This entry records a search for the biaxial strain in the (010) plane at which Pt3IrSi4 (Pm) attains an in-plane stress of -7.0 GPa to within 0.7 GPa, using r2SCAN in VASP 6.6.1. Calculations for this entry are available only at -2.4, -1.2, +1.2 and +2.4 %.

At -1.2 %, the starting point, the calculation yields -3.5 GPa. So far the result is too high. It is known that more stretching needs more tensile stress, so -2.4 % is the natural next step, and it gives -7.5 GPa. With this the result falls inside the tolerance, so no further runs are needed. By interpolation, a setting of about -2.25 % would give exactly -7.0 GPa.